We look for the crystal among 12 crystals of space group Pm whose maximum zone-centre phonon frequency without LO shift is 373 cm⁻¹, within 20 cm⁻¹, and calculate the maximum zone-centre phonon frequency without LO shift of one candidate at a time with PET-MAD-S 1.6 in UPET.

Earlier calculations give the volume per atom of each candidate, as the table below lists.

```
candidate	volume per atom (Å³)
ScAl2InN4	12.640
Ga3BiN4	13.281
TiNb5W2C4	13.476
NbW2Mo	16.370
Y2GaBSb4	27.300
TaNbBi2O10	15.018
GaAs2N3	14.144
Sc3B5As8	17.595
Al5Ga2InSb2As6	25.060
Zn4TeSe2S	23.336
InB3Sb4	21.625
Hf3Ge3N8	14.246
```

The search draws on a trend among crystals of space group Pm: in earlier results, those with a larger volume per atom mostly show a lower maximum zone-centre phonon frequency without LO shift.

We begin with GaAs2N3 and obtain 871 cm⁻¹. That is too high, so the next candidate has a larger volume per atom: Al5Ga2InSb2As6, at 25.060 Å³. It gives 364 cm⁻¹. This meets the target of 373 cm⁻¹, so this crystal is the one sought.